### Which of the crystals of three elements has the wanted effective electron mass

The task is to find, among 16 crystals of three elements, one whose effective electron mass is 0.555 mₑ to within 0.060 mₑ. Each candidate is calculated separately with WC in FLEUR. Before these calculations, the structures had been relaxed with PBEsol. For each candidate the minimum direct gap is already known from earlier calculations:

```
candidate	structure	minimum direct gap (eV)
AlInO3	R3m	2.44
HfSiO4	Cmmm	1.84
ScTlF4	P4/mmm	4.46
TiCoBi	half-Heusler	1.64
Na3Li2F5	R-3m	6.87
RbLiS	P4/nmm	2.95
LiYS2	R-3m	2.81
MgZnO2	R3m	1.62
VCu3S4	P-43m	1.41
GaInN2	R-3m	0.60
Be5CdSe6	P3m1	1.41
Ga2AsP	P-4m2	1.00
Ca2RuH6	Fm-3m	2.39
MgZn2Se3	P3m1	1.41
Al2AsP	P-4m2	1.34
GaIn3P4	P-43m	0.73
```

The choice is guided by earlier results for crystals of three elements, in which a larger minimum direct gap mostly comes with a larger effective electron mass.

First, GaIn3P4 is calculated. The result is 0.059 mₑ. The result is below the target. We therefore turn to a crystal with a larger minimum direct gap, namely Ca2RuH6 (2.39 eV), and obtain 0.670 mₑ. A linear estimate based on the last two results points to a minimum direct gap of about 2.08 eV. We take HfSiO4, whose minimum direct gap of 1.84 eV is closest among those left, and get 0.519 mₑ. This crystal meets the target of 0.555 mₑ within the tolerance, so it is the one we wanted.